Among 11 crystals that contain chromium, one with a volume per atom of 13.3 Å³ is sought. The tolerance is 0.3 Å³. Calculations use PBE in VASP and cover one candidate per run.

Known mean atomic masses of the candidates:

```
candidate     structure  mean atomic mass (u)
Ti4CrC5            C2/m                  30.4
TiCrC2             R-3m                  31.0
CrReW2O12        I4/mmm                  49.9
NbCr2       cubic Laves                  65.6
NbCr6Ru6B8         P6/m                  52.3
TiCr4CN4           P3m1                  32.4
CrMoO6             Pmm2                  30.5
BaCrO2           P4/mmm                  55.3
PrCr9Ge4         I4/mcm                  64.2
Cr3Fe3Bi2         P-6m2                  92.7
PrCr4C4          P4_2/n                  44.1
```

Guide for the search: earlier results for crystals that contain chromium. In these, the volume per atom is mostly larger where the mean atomic mass is higher.

The first candidate is NbCr2. Its volume per atom comes out as 13.9 Å³. The value lies above the target. So the next candidate should have a lower mean atomic mass. PrCr9Ge4 is chosen, at 64.2 u. Its result is 14.3 Å³. The step to PrCr9Ge4 went the wrong way. The mean atomic mass is therefore not the only factor. Since the value is too high, BaCrO2 follows. Its mean atomic mass of 55.3 u is lower. The calculation gives 15.7 Å³. BaCrO2 did not bring the result closer. The mean atomic mass is only a rough guide. Since the value is too high, PrCr4C4 follows. Its mean atomic mass of 44.1 u is lower. The calculation gives 10.6 Å³. By a straight line through the last two points, the target needs a mean atomic mass of about 50.0 u. Of the remaining crystals, CrReW2O12 is closest with 49.9 u. It yields 13.5 Å³. This crystal matches the target of 13.3 Å³. The search is complete after five runs.